The goal here is to find, among 13 crystals that contain germanium, one with a band gap of 3.27 eV, within 0.10 eV. Candidates were calculated one after another with AM05 in SIESTA. Structures were relaxed with PBEsol first, and the properties were then calculated on those fixed structures with a different method. We already know the mean atomic mass for all candidates, as shown below.

| candidate | structure | mean atomic mass (u) |
|---|---|---|
| Si7Ge5 | Pmm2 | 46.6 |
| GePb | P3m1 | 139.9 |
| Zn2GeSn2O8 | C2/m | 43.8 |
| HfSi2GeO8 | Imm2 | 36.3 |
| Ti3GeN4O2 | P1 | 30.4 |
| GeSnO4 | P-42_1m | 42.6 |
| Ge2N2O | Cmc2_1 | 37.9 |
| Si3Ge2C | P3m1 | 40.3 |
| SiGe | zinc blende | 50.4 |
| Mg2SiGeO6 | Cc | 24.5 |
| Si2GeSnO8 | Imm2 | 31.3 |
| MgGeN2 | Pna2_1 | 31.2 |
| Fe2SiGe | P2_1 | 53.1 |

Earlier data on crystals that contain germanium point the way here. Those with a higher mean atomic mass mostly show a smaller band gap.

1. The first candidate is MgGeN2, whose band gap comes out at 2.83 eV.
2. That is too low, so a crystal with a lower mean atomic mass comes next: Mg2SiGeO6, with a mean atomic mass of 24.5 u. It gives 3.30 eV.

The search is finished: this is the crystal that was sought, found after two runs.